### The mean nearest-neighbour distance of Sc3SnB (Pm-3m) as a function of strain along [111] under uniaxial stress

Calculations with PBE in VASP are used to answer one question: at which strain along [111] under uniaxial stress does Sc3SnB (Pm-3m) reach a mean nearest-neighbour distance of 2.507 Å, within 0.001 Å? Runs can only be made at -2, -1, 0, +1 and +2 %.

The search begins at +1 %, and this run gives 2.524 Å.

Here the result is too high. Since stretching a crystal usually moves its atoms apart, we can tell where to look rather than guess. The next run uses -1 %, and it yields 2.514 Å.

A straight line through the last two runs reaches the target at about -2.4 %. The nearest available setting is -2 %, which gives 2.507 Å.

This meets the target of 2.507 Å within the tolerance. The search took three runs.